The biaxial strain in the (001) plane at which ReSeS (P-1) reaches a target volume per atom

At which biaxial strain in the (001) plane does the volume per atom of ReSeS (P-1) come to 18.82 Å³, within 0.03 Å³? I answered this with calculations using PET-OMat-S+D3(BJ) in UPET. Only -2, -1, 0, +1 and +2 % can be used as settings.

Starting at +1 %, I obtain 19.33 Å³. At this point the result was too high. It is known that stretching a crystal usually gives it more volume, so the next run used −1 % and gave 18.98 Å³.

A linear estimate from the last two points gives about −1.9 %, so I chose the nearest available setting, −2 %. This yields 18.82 Å³. That is close enough to the target of 18.82 Å³, and no further runs were needed.